Adjusting biaxial strain in the (001) plane to reach a target band gap in Ba2HfTiO6 (P4mm)

For Ba2HfTiO6 (P4mm), we look for the biaxial strain in the (001) plane that gives a band gap of 2.60 eV within 0.02 eV. The band gap is calculated with PBE, using CP2K. Before these calculations, the structures had been relaxed with PBEsol, which is a different method. For this question, the set of allowed settings is fixed: -3, -1.5, 0, +1.5 and +3 %.

At 0 %, the first run gives 2.43 eV. The value is below the target. With only one run we cannot tell which way to move, so we try +1.5 %. The result is 2.36 eV.

A straight line through the last two runs reaches the target at about −3.6 %. The nearest available setting is −3 %, and it gives 2.59 eV. No further runs are needed, because this value is within the tolerance. In total, the search took three runs.